Selecting from crystals that contain titanium a crystal with a chosen Debye temperature

Calculations with PBEsol in the unnamed code are used to find which of 10 crystals that contain titanium has a Debye temperature of 652.58 K, within 20.00 K. They are made for one candidate at a time.

Earlier calculations give the mean nearest-neighbour distance of every candidate. These values are collected in the following table.

| candidate | structure | mean nearest-neighbour distance (Å) |
|---|---|---|
| TiNbSi4 | Amm2 | 2.502 |
| TiAlNiIr | P4mm | 2.550 |
| TiCuAgRu | P4mm | 2.574 |
| HfTiC2 | P4/mmm | 2.228 |
| TiB | I4_1/amd | 2.089 |
| Ti2AsC | R-3m | 2.266 |
| TiVMo2N4 | P3m1 | 2.104 |
| TiTaAl2 | P4/mmm | 2.807 |
| BaSr2Ti3O9 | P-3m1 | 2.116 |
| Ti2SiN | P6_3/mmc | 2.211 |

The choice is guided by what earlier results show for crystals that contain titanium: a larger mean nearest-neighbour distance usually comes with a lower Debye temperature.

We begin with TiAlNiIr and obtain 389.03 K. To bring the value up, we move to a smaller mean nearest-neighbour distance and take Ti2AsC, at 2.266 Å. The calculation gives 396.26 K. Too low. Following the rule of thumb, we choose TiB, whose mean nearest-neighbour distance of 2.089 Å is smaller, and find 977.69 K. A linear estimate from the last two results places the target near a mean nearest-neighbour distance of 2.188 Å. The closest candidate left is Ti2SiN, with 2.211 Å. It yields 735.31 K. The two latest results, taken on a straight line, point to a mean nearest-neighbour distance of roughly 2.253 Å. We choose HfTiC2, whose mean nearest-neighbour distance of 2.228 Å is the nearest remaining, and obtain 657.05 K. Since the result is within the tolerance, the search has found its crystal.